### Searching crystals of space group Fm-3m that contain oxygen for a set lattice parameter a

We searched 8 crystals of space group Fm-3m that contain oxygen for a lattice parameter a of 8.1009 Å within 0.0200 Å, running r2SCAN in VASP on one candidate at a time.

The known mean atomic mass of all candidates is given below.

| candidate | mean atomic mass (u) |
|---|---|
| Ba2YTaO6 | 64.05 |
| Sr2MnMoO6 | 42.21 |
| Ba2TiSnO6 | 53.72 |
| Sr2GePbO6 | 55.11 |
| ScTaGe2O6 | 46.72 |
| SrPb2TeO6 | 72.56 |
| BaCaHf2O6 | 63.04 |
| K2NbBiO6 | 47.61 |

Among crystals of space group Fm-3m that contain oxygen, earlier results had shown that the lattice parameter a was mostly larger where the mean atomic mass was higher. We used this to pick candidates.

The first candidate was K2NbBiO6, with a lattice parameter a of 8.2082 Å. The value exceeded the target, so we moved to a lower mean atomic mass and took Sr2MnMoO6 (42.21 u), which gave 7.9515 Å. From a straight line through the two latest results, the target lay near a mean atomic mass of 45.35 u. We took ScTaGe2O6, at 46.72 u, and obtained 8.0164 Å. The search ended without a match. Going by the results so far and the rule that guided the search, the wanted crystal should have had a mean atomic mass between 46.72 u and 47.61 u, but none of the untried candidates fell in that range. The closest result was that of ScTaGe2O6, at 8.0164 Å.